Here we search for the biaxial strain in the (0001) plane at which the volume per atom of Zr3SeS5 (R3) equals 23.32 Å³ to within 0.04 Å³, using HSE06+D3 in VASP 6.6.1. The settings we can compute are limited to -1, -0.5, 0, +0.5 and +1 %.

Our first run is at +0.5 % and gives 23.90 Å³. So far the result is too high. We know that stretching a crystal usually gives it more volume, and that points the search toward 0 %. The run with 0 % gave 23.71 Å³.

From a straight line through the two latest points, the target should lie near -1.03 %. At -1 %, the nearest available setting, we get 23.32 Å³. That is within the tolerance, so the search stops here.